The question is which strain along [0001] under uniaxial stress gives WSe2 (P6_3/mmc) a band gap of 0.803 eV, with a tolerance of 0.009 eV. PBE+D3(BJ) calculations in VASP settle it. The available settings are -3.6, -2.4, -1.2 and 0 %. No other setting can be run.

The first run, at 0 %, gives 0.863 eV. The search began at the limit of the available settings, and the result there was too high. With only one direction left open, the next run took −2.4 % and returned 0.743 eV. A linear estimate puts the target at roughly −1.2 %, so the next run is at −1.2 %, the closest setting. It gives 0.802 eV. Since the result is within the tolerance, the search ends.

The table below lists every run described above, in the order in which they were made.

```
strain (%)	band gap (eV)
0	0.863
-2.4	0.743
-1.2	0.802
```